The search covers 15 crystals that contain tungsten. Target: a maximum zone-centre phonon frequency without LO shift of 155.7 cm⁻¹, tolerance 30.0 cm⁻¹. Each candidate is calculated separately with optB88-vdW in CP2K 2026.2.

Volume per atom for each candidate, from earlier calculations:

```json
[
  {"candidate": "WO3", "structure": "P6/mmm", "volume per atom (Å³)": 15.01},
  {"candidate": "WSi2", "structure": "I4/mmm", "volume per atom (Å³)": 13.79},
  {"candidate": "WTe2", "structure": "P6_3/mmc", "volume per atom (Å³)": 27.16},
  {"candidate": "W2TeSe3", "structure": "P3m1", "volume per atom (Å³)": 22.80},
  {"candidate": "WSn3Te8", "structure": "P-6m2", "volume per atom (Å³)": 31.97},
  {"candidate": "WMo3S8", "structure": "Imm2", "volume per atom (Å³)": 18.49},
  {"candidate": "WMo", "structure": "CsCl type", "volume per atom (Å³)": 15.92},
  {"candidate": "WO3", "structure": "P4/nmm", "volume per atom (Å³)": 13.97},
  {"candidate": "W3Te5Se", "structure": "Cm", "volume per atom (Å³)": 26.44},
  {"candidate": "AlWS4", "structure": "Cmmm", "volume per atom (Å³)": 19.30},
  {"candidate": "NbW", "structure": "Cmmm", "volume per atom (Å³)": 17.02},
  {"candidate": "W2Te3Se", "structure": "P3m1", "volume per atom (Å³)": 25.64},
  {"candidate": "HfWN2", "structure": "P-6m2", "volume per atom (Å³)": 10.89},
  {"candidate": "WTeS", "structure": "P3m1", "volume per atom (Å³)": 22.43},
  {"candidate": "WTe2", "structure": "R3m", "volume per atom (Å³)": 27.07}
]
```

For crystals that contain tungsten, earlier results show that those with a larger volume per atom mostly have a lower maximum zone-centre phonon frequency without LO shift. The next candidate is chosen on this basis. Starting with W3Te5Se, the calculated maximum zone-centre phonon frequency without LO shift is 247.1 cm⁻¹. The last value is too high. Moving to a larger volume per atom, the next candidate is WTe2 (P6_3/mmc), with 27.16 Å³. It gives 231.5 cm⁻¹. To bring the value down, a crystal with a larger volume per atom is taken: WSn3Te8, at 31.97 Å³. Its result is 174.2 cm⁻¹. This crystal is the one sought. The search is complete.